Target: an effective hole mass of 0.974 mₑ within 0.070 mₑ, among 13 crystals of space group Amm2. Each candidate is calculated in turn with PBEsol in GPAW 26.7.0.

Known minimum direct gaps of the candidates, taken from earlier calculations, are listed below.

| candidate | minimum direct gap (eV) |
|---|---|
| Hf3SnO8 | 3.1 |
| Zn2Cd2Te2SeS | 0.5 |
| Al3InAs4 | 1.1 |
| Al3InSb2As2 | 0.3 |
| KSn2BiO6 | 2.2 |
| In2BrCl | 1.0 |
| KScHf2O6 | 3.7 |
| Cs2SnPbBr5Cl | 0.7 |
| PbTiO3 | 2.3 |
| Sr2HfPbO6 | 1.4 |
| TaPb2BiO6 | 1.8 |
| Sr3MgHF7 | 4.4 |
| Zn4Te2SeS | 0.6 |

Earlier results for crystals of space group Amm2 show that a larger minimum direct gap mostly goes with a larger effective hole mass. This guides the choice of candidates. Sr3MgHF7 first. Its effective hole mass comes out as 2.767 mₑ. The result is too high, which points to a smaller minimum direct gap. The next candidate is therefore Sr2HfPbO6, with a minimum direct gap of 1.4 eV, and it gives 1.005 mₑ. This crystal is the one looked for, and the search ends here.